## Tuning the minimum direct gap of WMoTe4 (single layer) through the biaxial strain in its plane

This search looks for the biaxial strain in its plane that gives WMoTe4 (single layer) a minimum direct gap of 0.986 eV, within 0.010 eV. Each run is a calculation with PBEsol in GPAW 26.7.0. The calculations could be run only at 0, +0.8, +1.6 and +2.4 %.

The search begins at 0 %, which gives 1.183 eV. Starting at one end of the range gave a value above the target. The search can now only go in one direction. It continues with +0.8 %. The result there is 1.120 eV. Drawing a straight line through the last two results points to about +2.50 %. The closest setting we can use is +2.4 %. It gives 0.986 eV. The value falls within the tolerance. With three runs, the search is complete.